We want to find, among 10 crystals of three elements, one with a density of 11.31 g/cm³, give or take 0.30 g/cm³. Candidates are calculated one after another with r2SCAN in GPAW. The table below gives the mean atomic mass of each candidate, which is already known.

| candidate | mean atomic mass (u) |
|---|---|
| HfTa3C4 (Pm-3m) | 96.17 |
| CoSiGe (half-Heusler) | 53.22 |
| SiGe4Sn (P2_1) | 72.89 |
| B2PN (P3m1) | 16.65 |
| SrTiO3 (I4/mcm) | 36.70 |
| Al3Sb2N (P3m1) | 56.41 |
| HgPbSe2 (R-3m) | 141.43 |
| Zr3GeO8 (Pmmm) | 39.52 |
| In8As5P3 (Pm) | 86.63 |
| CdHg2Te3 (P3m1) | 149.40 |

Earlier results for crystals of three elements show that those with a higher mean atomic mass mostly have a higher density, which guides the choice. The first candidate is HfTa3C4, and its density comes out as 13.98 g/cm³. The result is too high. Choosing a lower mean atomic mass, we take Al3Sb2N, whose mean atomic mass is 56.41 u, and get 4.17 g/cm³. The last two results, taken on a straight line, reach the target at a mean atomic mass of approximately 85.35 u. The candidate closest to this value is In8As5P3 (86.63 u), for which the result is 5.27 g/cm³. Outcome: no match. The mean atomic mass being sought should lie between 86.63 u and 96.17 u, judging by the results and the rule behind the search, yet no untried candidate has a mean atomic mass in that interval. The best we managed was 13.98 g/cm³, for HfTa3C4.